Screening crystals that contain scandium for a target elastic constant C33

Our question: which of 11 crystals that contain scandium has an elastic constant C33 of 228 GPa, within 10 GPa? We calculate the elastic constant C33 for one candidate at a time, with PET-MAD-S 1.6 in UPET 0.3.1. Before we start, here is the mean nearest-neighbour distance of each candidate, taken from earlier calculations.

```
candidate,mean nearest-neighbour distance (Å)
YScN2 (P4/mmm),2.355
Sc2Hf2Al3 (P6/mmm),2.818
ScAuSe2 (P3m1),2.585
ScAl2In3N6 (P31m),1.987
NaScAg2P2 (P-62m),2.661
Sc3InN4 (I4/mmm),2.244
ScAlIn4As4N2 (P3m1),2.316
Sc2Nb2CN3 (R-3m),2.209
Y3Sc2InN6 (P3m1),2.351
ScAs2S4I (P4/mmm),2.535
ScInN2 (R3m),2.120
```

We can use a trend seen in crystals that contain scandium. Those with a larger mean nearest-neighbour distance mostly have a lower elastic constant C33.

The first candidate is ScAl2In3N6. Its elastic constant C33 comes out at 277 GPa. Since the value exceeds the target, the next candidate should have a larger mean nearest-neighbour distance. This is ScInN2, at 2.120 Å, which yields 234 GPa. We have found the crystal we were looking for. The search is over.